Finding the strain along [010] under uniaxial stress that gives Mg5Zn2O7 (C2/m) a chosen minimum direct gap

This part searches for a value of the strain along [010] under uniaxial stress that brings the minimum direct gap of Mg5Zn2O7 (C2/m) to 3.54 eV. Results within 0.01 eV count as a match. The method is PBEsol, and the program is VASP 6.6.1. The calculations can only be done at 0, +1.5, +3 and +4.5 %.

A first run is made at 0 %. It gives 3.59 eV.

A value above the target at the end of the range leaves only one direction open. The run with +3 % comes next and gives 3.47 eV.

Following a straight line through the last two points, the target lies near +1.2 %. The next run is therefore at +1.5 %. It gives 3.53 eV.

This is within the tolerance. The search is complete.